The volume per atom of AlCuAg (Imm2) should come to 13.910 Å³, within 0.030 Å³. Calculations in SIESTA 5.4.2 with PBEsol show at which pressure this happens. Runs are possible only at 0, 1.5, 3 and 6 GPa.

A run at 0 GPa opens the search with 14.207 Å³.
Because pressure lowers the volume per atom, a value that is too high calls for a step toward 1.5 GPa. That run yields 14.057 Å³.
The linear estimate from the last two runs is about 3.0 GPa. We run at 3 GPa, the closest available setting, and get 13.918 Å³.
This lies within the tolerance, so the search ends after three runs.

The following table gives every run, in the order it was made.

```
pressure (GPa),volume per atom (Å³)
0,14.207
1.5,14.057
3,13.918
```